Which of 10 crystals of four elements has an effective electron mass of 0.49 mₑ (tolerance 0.01 mₑ)? Candidates are evaluated sequentially with AM05 in VASP 6.6.1. Input structures were relaxed with PBEsol in a separate step.

Previously calculated band gaps for all candidates are as follows.

| candidate | structure | band gap (eV) |
|---|---|---|
| LiZr2BiO6 | R3 | 3.2 |
| MgCd2Te2Se | P3m1 | 0.7 |
| KScSn2O6 | P4/mmm | 1.6 |
| Y2ScGaN4 | R-3m | 0.5 |
| ScInSi2O7 | C2/m | 3.7 |
| TiSnPb2O6 | P4mm | 2.3 |
| MgPb2Se2S | Cmc2_1 | 1.0 |
| BaSrZr2O6 | Amm2 | 3.2 |
| Y3Ga2InN6 | P3m1 | 1.0 |
| CaH12Cl2O6 | P321 | 5.2 |

Among crystals of four elements, previous calculations indicate that those with a larger band gap mostly have a larger effective electron mass, which is used to select the next candidate.

Initial candidate: MgCd2Te2Se, with 0.10 mₑ. The result is too low. Next is a crystal with a larger band gap: ScInSi2O7, with 3.7 eV. It gives 0.50 mₑ. The crystal therefore matches the target of 0.49 mₑ within tolerance, after two runs.